**Matching a target work function within films with (111) faces**

Looking among 11 films with (111) faces for a work function of 3.66 eV within 0.05 eV. Work function is calculated for one candidate at a time, with PBE in VASP. The mean nearest-neighbour distance of each candidate is known from earlier calculations.

| candidate | crystal structure | film | mean nearest-neighbour distance (Å) |
|---|---|---|---|
| YB6(111) | Pm-3m | 7.1 Å | 1.797 |
| Ag3Pd(111) | Cu3Au type | 11.8 Å | 2.862 |
| Al(111) | fcc | 9.3 Å | 2.850 |
| TeS3(111) | Im-3m | 8.0 Å | 2.469 |
| Ag(111) | fcc | 16.8 Å | 2.920 |
| NiCu2(111) | fluorite | 12.7 Å | 2.348 |
| Tl(111) | bcc | 5.7 Å | 3.352 |
| GaNi3(111) | Cu3Au type | 8.3 Å | 2.492 |
| Ni3Si(111) | Cu3Au type | 8.1 Å | 2.446 |
| Pd(111) | fcc | 6.8 Å | 2.787 |
| PtSn2(111) | fluorite | 11.3 Å | 2.789 |

In earlier results for films with (111) faces, the work function is mostly smaller when the mean nearest-neighbour distance is larger. This is used to pick candidates.

First candidate: TeS3(111), work function 5.91 eV.

This is too high, so a crystal with a larger mean nearest-neighbour distance is taken next: Tl(111), whose mean nearest-neighbour distance is 3.352 Å. It gives 3.68 eV.

This crystal lies within tolerance of the target, and the search is complete.